It was to be determined at which share of Na replaced by Li the electronic permittivity of Na6CdBr8 (Fm-3m) comes to 3.37 within 0.03. Calculations were performed with the unnamed plane-wave code at the PBEsol level. For this search, computations are limited to the settings 0, 33.3, 50, 83.3 and 100 %.

The starting point was 100 %, for which 3.73 was found. A value above the target was obtained in the first run, which used a setting at one end of the range. The search is therefore continued on the one remaining side, with 83.3 %. The result is 3.60. A straight line through the last two runs reaches the target at about 54 %. The nearest available setting, 50 %, was used next and gave 3.35. The target of 3.37 is thus met within the tolerance, and the search is ended after three runs.